The aim here is to find the strain along [001] under uniaxial stress at which GaInO3 (Cm) has a mean nearest-neighbour distance of 1.9549 Å, give or take 0.0004 Å. Each run uses PBEsol in VASP 6.6.1. Runs can be done only at 0, +1, +2 and +3 %, and at no other settings.

The search opens with a run at +3 %. The result is 1.9631 Å.

+1 % comes next, because the value is too high and stretching a crystal usually moves its atoms apart. This run gives 1.9577 Å.

A linear estimate from the last two runs points to about 0.0 %. The closest setting we can use is 0 %, and it gives 1.9549 Å.

This result is within tolerance, and the search is done.